At what pressure does KLaZr2Se6 (P4/mmm) reach a mean nearest-neighbour distance of 2.7069 Å, to within 0.0040 Å? Calculations with PBEsol in the unnamed plane-wave code answer this. Only the settings 0, 1.5, 3, 4.5 and 6 GPa are available for runs.

At 0 GPa, the first value obtained is 2.7796 Å. The value so far is too high. Since pressure usually brings the atoms closer together, the next run moves to 3 GPa, which gives 2.7417 Å.

The linear estimate based on the last two results is about 5.8 GPa, so the next run is at 6 GPa, the nearest available setting. It gives 2.7089 Å. That is close enough to the target of 2.7069 Å, and the search stops after three runs.